Target: a mean nearest-neighbour distance of 2.5262 Å for Ga2InAs3 (Imm2), within 0.0008 Å. The strain along [001] under uniaxial stress is varied in PBE runs with the unnamed plane-wave code. Runs are possible only at 0, +1.5, +3 and +4.5 %.

At 0 %, the first run gives 2.5154 Å.

The current result is too low. This points to +1.5 %, because stretching a crystal usually moves its atoms apart, and the run at +1.5 % gives 2.5204 Å.

A straight line through the two latest runs hits the target at about +3.2 %. At +3 %, the nearest available setting, the result is 2.5260 Å.

The result is within tolerance, which ends the search after three runs.